**The biaxial strain in the (100) plane at which HfSeS (P2/m) reaches the wanted band gap**

In this part we want to find the biaxial strain in the (100) plane at which the band gap of HfSeS (P2/m) reaches 0.55 eV, within 0.02 eV. To answer this we ran calculations with PBE+D3(BJ) in VASP. Only the settings -3, -1.5, 0, +1.5 and +3 % were possible for the runs.

We started at −3 % and got 0.00 eV. The value from the first run, at the extreme setting, was too low. With only one direction left to go, we moved on to 0 %. This run gave 0.39 eV.

Following a straight line through the two latest points, the target should be at roughly +1.2 %. At +1.5 %, the closest setting available, we get 0.48 eV. Drawing a straight line through the last two results puts the target near +2.7 %, so we ran the closest available setting, +3 %, and got 0.54 eV. This is close enough to 0.55 eV, and we are done after four runs.